Target volume per atom: a search among crystals that contain tellurium

Among 14 crystals that contain tellurium, we want one whose volume per atom is 18.283 Å³, within 0.500 Å³. The volume per atom is calculated for each candidate in turn, with PBE+D3(BJ) in GPAW.

The table gives the mean atomic mass of each candidate, which is known in advance.

```
candidate           mean atomic mass (u)
HfPtTe2S2 (Pm)                       115
TiTe2 (CdI2 type)                    101
Bi3SbTe6 (R-3m)                      151
PtTe (NiAs type)                     161
VBiTe4 (P-6m2)                       128
Y4TeSeO4 (C2/m)                       63
TaMoTe2S2 (P-6m2)                     99
Re2TeS3 (P3m1)                        99
HfTeS (P3m1)                         113
Ga2HgTe4 (I-4)                       121
Pt4Te3Se2S3 (P3m1)                   118
Pd2Te2SeS (P3m1)                      97
Bi4Te2Se3S (C2/m)                    136
ZrNbTeS3 (P3m1)                       68
```

Earlier work on crystals that contain tellurium gives a useful rule of thumb: higher mean atomic mass, mostly larger volume per atom. That is what steers the next pick. First up is Pt4Te3Se2S3, with a volume per atom of 20.620 Å³. Since the value is too high, we try TiTe2, which has a lower mean atomic mass of 101 u. Result: 24.952 Å³. The result for TiTe2 moved away from the target, against the rule of thumb, so mean atomic mass is clearly not the whole story. We carry on. Since the value is too high, we try Y4TeSeO4, which has a lower mean atomic mass of 63 u. Result: 17.983 Å³. This crystal fits the requirement, which wraps up the search after three runs.